Target: static permittivity of GaN (wurtzite) equal to 11.20 (tolerance 0.05). Varied: biaxial strain in the (0001) plane. Method: PBE, VASP. The data set contains runs at 0, +1, +2 and +3 % and at no other settings.

The search starts at 0 %, which gives 10.92. The search started at an end of the setting range. That run gave a value below the target, so the remaining candidates all lie on one side of it. +1 % is next and gives 11.23. The result matches 11.20 within the tolerance. The search ends after two runs. Interpolation between runs places exactly 11.20 at about +0.90 %.